### Finding the right share of O replaced by Se for a target mean nearest-neighbour distance of SrO (rock salt)

We want to find the share of O replaced by Se at which SrO (rock salt) has a mean nearest-neighbour distance of 3.093 Å, to within 0.030 Å. The calculations use PBEsol in VASP. Only the settings 0, 25, 50, 75 and 100 % can actually be computed here.

The first run, at 0 %, gives 2.567 Å. We started at the edge of the range and landed too low. From here the search can only go one way, so we try 25 %. This gives 2.754 Å. The last two runs, joined by a straight line, point to roughly 70 %. We take 75 %, the nearest option, which gives 3.011 Å. Drawing a straight line through the last two results, we expect the target at about 91 %. At 100 %, the nearest setting we can use, the result is 3.103 Å. This lands close enough to 3.093 Å, and we stop.